This section describes a search for the biaxial strain in the (0001) plane that brings the mean nearest-neighbour distance of Ga4InN5 (R3m) to 1.9453 Å, within a tolerance of 0.0010 Å. All runs used LDA in VASP 6.6.1. Only the settings -3, -1.5, 0, +1.5 and +3 % are accessible in these calculations.

We started at −1.5 %, which gives 1.9331 Å. Our value is too low. We know that stretching a crystal usually moves its atoms apart, so the next setting to try is 0 %, and it yields 1.9395 Å. Fitting a straight line to the last two points gives an estimate of about +1.4 %. The next run is at the nearest available setting, +1.5 %, and gives 1.9450 Å. The value at +1.5 %, 1.9450 Å, is within the tolerance of the target, so the search stops here after three runs.